## Locating a target volume per atom among crystals of four elements

Here the task is to find, among 13 crystals of four elements, a crystal with a volume per atom of 16.176 Å³, within 1.000 Å³. The volume per atom is calculated in the unnamed plane-wave code with r2SCAN, candidate by candidate. Below, each candidate is listed with its mean atomic mass, which is already known.

\begin{tabular}{lr}
\hline
candidate & mean atomic mass (u) \\
\hline
Li3InCo2O6 (C2/m) & 29.1 \\
BeAl2SiAs4 (I-42m) & 48.8 \\
Cs2GePbI6 (Fm-3m) & 130.7 \\
AlGa4As4N (R3m) & 62.0 \\
TaVMoP3 (P3m1) & 70.1 \\
Cs6Br3ClO (R-3c) & 99.0 \\
Zr3TiN4O2 (Amm2) & 41.0 \\
InCd2AgSe4 (I-42m) & 95.4 \\
Ti6TaNb5Al12 (I4mm) & 52.4 \\
Cs3KNa4Se4 (P-43m) & 70.5 \\
SrHfGa2O6 (Imm2) & 50.2 \\
Sr2TiSnO6 (Fm-3m) & 43.8 \\
LaYGa4Pt4 (P4mm) & 128.7 \\
\hline
\end{tabular}

Earlier results for crystals of four elements show that those with a higher mean atomic mass mostly have a larger volume per atom. This relation guides the choice among the candidates.

The first candidate is BeAl2SiAs4, whose volume per atom comes out as 20.935 Å³. To bring the value down, a crystal with a lower mean atomic mass is needed. Zr3TiN4O2, with 41.0 u, gives 16.853 Å³. With this result the search is complete after two runs, and this crystal is the one sought.